**GaInN2 (R-3m): transverse speed of sound against biaxial strain in the (0001) plane**

For GaInN2 (R-3m), the transverse speed of sound depends on the biaxial strain in the (0001) plane. Using PBEsol in Quantum ESPRESSO, we search for the biaxial strain in the (0001) plane that gives 3.66 km/s, within 0.03 km/s. Consider only -3, -2, -1 and 0 %, since runs at any other setting are not possible here.

Start with 0 %. The result is 3.38 km/s.

At the outermost setting the value is too low. The remaining candidates all lie on one side, and the next is -2 %. This run gives 3.84 km/s.

A linear estimate based on the last two runs gives about -1.2 %. At -1 %, the nearest available setting, the result is 3.67 km/s.

The result is within the tolerance of the target value, so no further run is needed. The search took three runs.